**Searching point defects in crystals that contain nitrogen for a crystal of given change in volume per atom**

Which of 14 point defects in crystals that contain nitrogen has a change in volume per atom of 1.0 %, within 0.2 %? The change in volume per atom is computed one candidate at a time with r2SCAN in VASP 6.6.1. Previous calculations provide the distance to the site's neighbours for each candidate, listed below.

| candidate | crystal structure | defect | mean distance to neighbours (Å) |
|---|---|---|---|
| ZrHf3C2N2 | I4/mmm | O-doped, cell of 32 atoms | 2.3654 |
| HfTi3N2 | Pmn2_1 | 25% C | 2.1514 |
| AlBN2 | Pmc2_1 | Cd-doped, cell of 32 atoms | 2.1058 |
| HfTiCN | P4mm | 12.5% Zr | 2.2612 |
| ScCu2N2Cl | P-6m2 | Zr-doped, cell of 24 atoms | 2.2414 |
| Zr3Hf5N8 | P2/m | 12.5% C | 2.2640 |
| TaVWN3 | P-6 | 25% Nb | 2.1463 |
| ZnGeN2 | R-3m | Mg-doped, cell of 28 atoms | 2.2130 |
| ZrN | rock salt | P-doped, cell of 32 atoms | 2.4481 |
| HfNbCN | R3m | Cl-doped, cell of 28 atoms | 2.5465 |
| ZrAlMoN3 | I4mm | 6.67% S | 2.4347 |
| AlIn3PN3 | P3m1 | Ga-doped, cell of 32 atoms | 2.0057 |
| AlIn2N3 | Cm | 25% Si | 1.8236 |
| MgCN2 | P6_3/mmc | 12.5% B | 1.3233 |

For point defects in crystals that contain nitrogen, previous calculations show distance to the site's neighbours and change in volume per atom mostly rising together: a larger distance to the site's neighbours, a larger change in volume per atom. The choice follows from that.

1. First up: Ga-doped AlIn3PN3, giving −2.0 %.
2. Too low. A larger distance to the site's neighbours should help, so the next candidate is P-doped ZrN, with a distance to the site's neighbours of 2.4481 Å. It gives 3.3 %.
3. A linear estimate from the last two points gives a distance to the site's neighbours of about 2.2561 Å. HfTiCN with 12.5% Zr (2.2612 Å) is nearest and gives 0.4 %.
4. A straight line through the last two results puts the target at a distance to the site's neighbours of about 2.2999 Å. Closest among those left is Zr3Hf5N8 with 12.5% C (2.2640 Å), which gives 1.1 %.

This crystal fits, so the search stops.